Which strain along [100] under uniaxial stress gives TiMoSi4 (F222) the volume per atom we want?

We want to know at which strain along [100] under uniaxial stress the volume per atom of TiMoSi4 (F222) comes to 13.323 Å³, allowing 0.020 Å³ either way. PBEsol calculations in VASP 6.6.1 will tell us. The available runs cover -2, -1, 0, +1 and +2 %, and no other settings.

The first run, at 0 %, gives 13.514 Å³.

So far the value is too high. Since stretching a crystal usually gives it more volume, the next run uses −1 %, which gives 13.422 Å³.

Drawing a straight line through the last two results, we expect the target at about −2.1 %. We run at the closest available setting, −2 %, and get 13.332 Å³.

The run at −2 % gives 13.332 Å³ and so meets the target. We needed three runs to get here.